We want the mean nearest-neighbour distance of MgO (rock salt) to be 2.1517 Å, within 0.0040 Å. The question is which biaxial strain in the (111) plane gives this. Calculations with PET-OMat-S+D3(BJ) in UPET answer it. The allowed settings are 0, +1.5, +3 and +4.5 %. We cannot run a calculation at any other setting.

First, a run at 0 %. This gives 2.1058 Å. We have a value that is too low. It is known that stretching a crystal usually moves its atoms apart. This points to +1.5 % as the next setting. That run gives 2.1230 Å. A linear estimate from the last two runs gives about +4.0 %. The nearest available setting is +4.5 %. There we get 2.1586 Å. The target lies between the results at +1.5 % and +4.5 %. So the next run is at +3 %, between the two. It gives 2.1404 Å. No setting meets the tolerance. The target 2.1517 Å falls between the results for +3 % and +4.5 %, which are neighbouring settings. The closer of the two is +4.5 %. It gives 2.1586 Å. A linear estimate puts the target at about +3.9 %.